## Band gap of InAlN2 (P3m1) as a function of strain along [0001] under uniaxial stress

The band gap of InAlN2 (P3m1) depends on the strain along [0001] under uniaxial stress. The setting at which it reaches 1.098 eV, within 0.008 eV, is located here by calculations with LDA in Quantum ESPRESSO 7.5. Calculations can be performed only at the following settings: -1, -0.5, 0, +0.5 and +1 %.

A first calculation at 0 % yields 1.136 eV. Being too high, this value calls for a second run, since the direction of change cannot be inferred from one result. At -1 % the value is 1.216 eV. A linear estimate from the last two results places the target near +0.47 %. The run is therefore made at +0.5 %, the closest setting available, and yields 1.094 eV. This value lies within the tolerance, so no further runs are needed.